# A search over films with (100) faces that contain carbon for a set ionisation energy

This example searches among 9 films with (100) faces that contain carbon. The goal is an ionisation energy of 4.48 eV, within 0.06 eV. Each run calculates one candidate with r2SCAN in the unnamed plane-wave code.

The table lists the band gap for each candidate. These values come from earlier calculations.

| candidate | crystal structure | film | band gap (eV) |
|---|---|---|---|
| SiC(100) | C2/m | 19.9 Å | 0.72 |
| LaBC(100) | I4mm | 9.9 Å | 0.70 |
| Si2Ge3C(100) | Imm2 | 3.6 Å | 1.01 |
| Si2GeSnC2(100) | I-4m2 | 3.5 Å | 0.48 |
| GeSn2C(100) | Pmn2_1 | 3.9 Å | 0.99 |
| SrB2C2(100) | I4/mcm | 10.8 Å | 1.42 |
| CsCSN(100) | Pnma | 8.2 Å | 4.76 |
| CO2(100) | P4_12_12 | 6.0 Å | 5.45 |
| HfSi4C5(100) | I-4 | 7.1 Å | 0.15 |

Earlier results for films with (100) faces that contain carbon show that those with a larger band gap mostly have a higher ionisation energy. We use this to choose the next candidate.

Start with SiC(100). Its ionisation energy is 4.20 eV.

This is too low. So we pick a crystal with a larger band gap: Si2Ge3C(100), with 1.01 eV. It gives 5.21 eV.

The value exceeds the target. Next is GeSn2C(100), with a smaller band gap, namely 0.99 eV. The calculation gives 4.80 eV.

After three runs, the search ends without a match for 4.48 eV. The band gap we need lies between 0.72 eV and 0.99 eV. This follows from the results and the rule that guided the search. No untried candidate lies in that window. The closest value we found was 4.20 eV, for SiC(100).